Our question concerns Mg2ZnO3 (P-3m1): which strain along [0001] under uniaxial stress yields a maximum zone-centre phonon frequency without LO shift of 603.0 cm⁻¹ within 0.5 cm⁻¹? We proceed by running PBE calculations in the unnamed code. Calculations are available only at -3.6, -2.4, -1.2 and 0 %, so the answer has to be one of these settings.

The search opens with a run at 0 %, which gives 595.8 cm⁻¹. The first run used a setting at the end of the available range, and its result was too low. Only settings on one side therefore remain, and the next to try is -1.2 %, which gives 599.5 cm⁻¹.

A linear estimate based on the last two results gives about -2.3 %. The closest setting available is -2.4 %, and there the result is 602.7 cm⁻¹. That is close enough to 603.0 cm⁻¹, and the search stops after three runs.